Our aim was to find a candidate among 12 crystals of space group Cm with a formation energy within 0.09 eV/atom of -2.03 eV/atom. The calculations were done one crystal at a time in SIESTA with PBE.

The table below lists the volume per atom of each candidate, taken from earlier calculations.

<table>
<tr><th>candidate</th><th>volume per atom (Å³)</th></tr>
<tr><td>HfZn2SnO6</td><td>12.842</td></tr>
<tr><td>Zr7HfC3N5</td><td>12.481</td></tr>
<tr><td>Al3GaSb3P</td><td>27.924</td></tr>
<tr><td>Si5Sn3</td><td>26.150</td></tr>
<tr><td>MgZn3CdO5</td><td>13.172</td></tr>
<tr><td>GaInP2</td><td>23.964</td></tr>
<tr><td>Al3GaSb3As</td><td>28.805</td></tr>
<tr><td>AlGaInSb3</td><td>32.355</td></tr>
<tr><td>AlInO3</td><td>11.928</td></tr>
<tr><td>Al3GaSb3N</td><td>24.357</td></tr>
<tr><td>TaVAl2O8</td><td>11.612</td></tr>
<tr><td>Si4GeSn3</td><td>26.770</td></tr>
</table>

Among crystals of space group Cm, earlier results show that a higher formation energy is mostly found where the volume per atom is larger. This guided our choice.

1. For TaVAl2O8, our first candidate, we get a formation energy of -2.79 eV/atom.
2. That falls short of the target. Moving to a larger volume per atom, we tried MgZn3CdO5 at 13.172 Å³, which gives -1.63 eV/atom.
3. Drawing a straight line through the two latest results, we expect the target near a volume per atom of 12.634 Å³. The closest remaining candidate is Zr7HfC3N5 at 12.481 Å³, which gives -1.64 eV/atom.
4. Since this is too high, the next candidate should have a smaller volume per atom. We chose AlInO3 (11.928 Å³) and got -2.12 eV/atom.

AlInO3 gives -2.12 eV/atom, which meets the target. Altogether this took four runs.